The elastic constant C33 of crystals that contain boron and the choice of a candidate

Calculations with PET-OMAD-S in UPET are made for one candidate after another, to find which of 12 crystals that contain boron has an elastic constant C33 of 367.7 GPa within 20.0 GPa. Earlier calculations give the formation energy of each candidate, listed below.

```
candidate,structure,formation energy (eV/atom)
NbB2,P6/mmm,-0.784
B5As2PN2,R3m,-0.097
SrTiB4C4,P4/m,-0.144
NaBSe2,P3m1,-0.130
Ti3Ta3Si2B,P-62m,-0.636
InBPN,P3m1,-0.195
Ta4B3,R3m,-0.506
InBAsP,R3m,0.033
B6Sb,R-3m,0.009
Cd3Pb3B2C2,P-6m2,1.190
GaB3As2N2,P3m1,-0.053
B7PN6,I-4m2,-1.043
```

Among crystals that contain boron, a higher formation energy has in earlier results mostly gone with a lower elastic constant C33. The search makes use of this.

1. For the first candidate, B7PN6, the elastic constant C33 is found to be 659.5 GPa.
2. Since the result is too high, NaBSe2 is chosen next for its higher formation energy of -0.130 eV/atom. The result is 112.9 GPa.
3. A straight line through the last two results puts the target at a formation energy of about -0.556 eV/atom. Of the candidates left, Ta4B3 comes nearest (-0.506 eV/atom), and it gives 355.3 GPa.

This matches the target of 367.7 GPa within the tolerance, so the search is complete.